**Search over share of Pt replaced by Ni for a set net spin moment per atom of Pt (fcc)**

The question is which share of Pt replaced by Ni brings the net spin moment per atom of Pt (fcc) to 0.648 μB, within 0.010 μB. Calculations with r2SCAN+rVV10 in the unnamed plane-wave code answer it. The available settings are 25, 50, 75 and 100 %. No others can be run.

At 100 %, the first result is 0.737 μB. The first setting lay at the edge of the range. The resulting value was too high. The search could only continue in one direction. It continued with 50 %. The value there is 0.642 μB. This meets the target of 0.648 μB within the tolerance. The search stops after two runs.